## ZnHgSe2 (P3m1): setting the uniaxial stress by strain along [1-100] under uniaxial stress

This entry tracks a search over strain along [1-100] under uniaxial stress for ZnHgSe2 (P3m1). The target is a uniaxial stress of 1.20 GPa within 0.10 GPa, and each run uses PBEsol in Quantum ESPRESSO. Of all possible settings, only -2.4, -1.2, +1.2 and +2.4 % can be used in a run.

A first run is made at -1.2 % and gives -0.52 GPa. Because more stretching needs more tensile stress, a value that is too low means stepping toward +2.4 %. Result: 1.20 GPa. That is within tolerance, so the search stops here.